Searching crystals of space group R3 for a given band gap

Which of 9 crystals of space group R3 has a band gap of 2.356 eV, within 0.100 eV? I calculate the band gap with PBEsol in SIESTA, one candidate at a time. Before these calculations, I relaxed the crystal structures with PBE. As a guide, here is the known mean atomic mass of each candidate.

| candidate | mean atomic mass (u) |
|---|---|
| Ga4Ni3Pt | 81.26 |
| AlGa2InO6 | 37.72 |
| Na2TiWO6 | 37.37 |
| Hf3Si3N8 | 52.27 |
| Al3GaO6 | 24.67 |
| NaTaAgSbO6 | 52.96 |
| Co3RuSi3Ge | 54.34 |
| Co3Ni3RuGe | 65.82 |
| NaLiNbSbO6 | 34.06 |

Within crystals of space group R3, the earlier data show that a higher mean atomic mass usually means a smaller band gap. This guides which crystal I look at next.

I begin the search with Co3RuSi3Ge and obtain a band gap of 0.000 eV.

To bring the value up, I go to a crystal with a lower mean atomic mass: Al3GaO6 (24.67 u). It gives 4.418 eV.

A linear estimate based on the last two results points to a mean atomic mass of about 38.52 u. With 37.72 u, AlGa2InO6 is the closest candidate left. It gives 2.297 eV.

With this crystal I have found the one with 2.356 eV, after three runs in all.